The aim was a volume per atom of 10.43 Å³ for GaCuO2 (R-3m), with a tolerance of 0.03 Å³, reached by varying the pressure. All runs were done in SIESTA at the PBEsol+D3 level. Runs were available for 0, 2.5, 5, 7.5 and 10 GPa, and only for these.

The run at 5 GPa came first and yielded 10.56 Å³. 7.5 GPa was run next and gave 10.42 Å³. It lay on the side indicated by physics, since pressure lowers the volume per atom and the value so far had been too high. With this the target of 10.43 Å³ was met within the tolerance, and the search stopped.